Here is our question. At which share of Si replaced by C does the density of Si (diamond) reach 3.321 g/cm³, within 0.060 g/cm³? We answer it with Tersoff calculations in LAMMPS 22 Jul 2025. Only the following settings can be chosen for a run: 0, 25, 50 and 100 %.

Our starting point is 100 %. There the calculation gives 3.520 g/cm³.

The first run sat at one end of the range of settings, and its result came out too high. That leaves settings on one side only. The next run, at 50 %, gives 3.301 g/cm³.

The result is close enough to the target of 3.321 g/cm³. We can stop the search now.

If we interpolate between the runs, we can go one step further. Exactly 3.321 g/cm³ would be reached near 54.6 %.